## Tuning the lattice parameter b of Sr2Al5Ga3 (P2) by pressure

This search looks for the pressure that gives Sr2Al5Ga3 (P2) a lattice parameter b of 6.109 Å, with a tolerance of 0.006 Å. All runs use PBEsol in GPAW 26.7.0. The available settings are limited to 0, 1, 2, 3 and 4 GPa.

A first calculation at 1 GPa yields 6.192 Å. It is known that pressure usually shortens the lattice parameters. The value so far being too high, 2 GPa was chosen next and gave 6.157 Å. By a straight line through the two latest values, the target lies at about 3.4 GPa. At 3 GPa, the nearest setting, the result is 6.124 Å. The direction was correct, the step too short. A run at 4 GPa gives 6.093 Å. Settings 3 GPa and 4 GPa are next to each other and their results enclose the target of 6.109 Å. Neither is close enough. The closer of the two is 3 GPa, at 6.124 Å. On a straight line between them, the target lies near 3.5 GPa.